## A search over strain along [100] under uniaxial stress for a given volume per atom in BaN2 (C2/c)

The question is at which strain along [100] under uniaxial stress the volume per atom of BaN2 (C2/c) reaches 18.26 Å³, to within 0.01 Å³. We answer it by calculation with r2SCAN in the unnamed plane-wave code. We should keep in mind that runs can only be made at the following settings: -3.6, -2.4, -1.2 and 0 %.

We begin at 0 % and obtain 18.47 Å³.

The value so far is too high. Since stretching a crystal usually gives it more volume, the next setting should lie on the side this indicates, and so we take −2.4 %, which gives 18.33 Å³.

The straight line through the two most recent results crosses the target close to −3.6 %. So we run at −3.6 %, the nearest setting, and get 18.26 Å³.

This is within the tolerance, and the search is complete after three runs.